To find the biaxial strain in the (001) plane that brings the mean nearest-neighbour distance of Ga2O3 (C2/m) to 1.8633 Å, within a tolerance of 0.0008 Å, a sequence of PET-OMat-S+D3(BJ) calculations was run with UPET. It should be kept in mind that the available settings are limited to -3, -2, -1 and 0 %.

At -1 %, the initial calculation yields 1.8743 Å. The result so far was too high, and since stretching a crystal usually moves its atoms apart, the next run used -2 %, which gave 1.8687 Å. On a linear estimate the target lies at about -3.0 %, and at -3 %, the nearest setting available, one obtains 1.8636 Å. Since this meets the target of 1.8633 Å within the tolerance, the search ended here, having required three runs in all.